We determine the pressure for which the band gap of ScAlO3 (R-3c) comes to 4.634 eV, within 0.006 eV, by a sequence of calculations with r2SCAN in the unnamed plane-wave code. At settings other than 0, 5, 10, 15 and 20 GPa, no runs could be done.

The first run, at 0 GPa, gives 4.510 eV.

Since the search began at an end of the range and the result there is too low, only one side of the range is left to examine. The calculation at 10 GPa gives 4.584 eV.

A straight line through the last two runs reaches the target at about 16.8 GPa. The nearest available setting is 15 GPa, which gives 4.618 eV.

The direction was correct, the step too small. Continuing to 20 GPa gives 4.649 eV.

Of the two neighbouring settings 15 GPa and 20 GPa, whose results bracket the target of 4.634 eV, neither lies within the tolerance. The best available value is 4.649 eV, obtained at 20 GPa. A linear interpolation places the target at about 17.6 GPa.